We want the biaxial strain in the (0001) plane that brings the density of CaGaGeH (P3m1) to 4.23 g/cm³, allowing 0.01 g/cm³ either way. Calculations with r2SCAN in GPAW settle this. Calculations are only available at the following settings: -1, 0, +1 and +2 %.

At 0 %, the first run gives 4.33 g/cm³.

The value so far is too high. Since stretching a crystal usually lowers its density, the next setting to try is +2 %, which gave 4.21 g/cm³.

The results at 0 % and +2 % bracket the target. We pick +1 %, between the two, and get 4.27 g/cm³.

The target of 4.23 g/cm³ lies between the results for +1 % and +2 %, which are neighbouring settings, but neither is within the tolerance. The closer one is +2 %, with 4.21 g/cm³. A straight line between the two results reaches the target at about +1.7 %.